## Matching a wanted elastic constant C33 within crystals of space group R3m

Which of these 9 crystals of space group R3m has an elastic constant C33 of 295.54 GPa, within 9.00 GPa? We calculate the elastic constant C33 one candidate at a time with SevenNet-l3i5 in SevenNet. For each candidate, the volume per atom is known from calculations done before. The values are:

```
candidate   volume per atom (Å³)
Lu2YAlN4                    12.5
In5As2P3                    27.7
ZrHf2SnS8                   21.1
SiGePbC                     18.6
SiPbC2                      14.1
GaIn3Sb2P2                  29.8
GaInFeO4                    12.4
Al2GaIn2P5                  22.9
Ti3NbCo8                    12.4
```

For crystals of space group R3m, past results suggest that a lower elastic constant C33 usually comes with a larger volume per atom. We pick candidates with that in mind. The search opens with Al2GaIn2P5. Its elastic constant C33 is 138.12 GPa. The value is too low, so we went for Lu2YAlN4, which has a smaller volume per atom of 12.5 Å³. It gives 345.92 GPa. The straight line through the last two results reaches the target at a volume per atom of about 15.0 Å³, so SiPbC2, with 14.1 Å³, is next. It comes out at 299.53 GPa. This is the one we were looking for, found after three runs.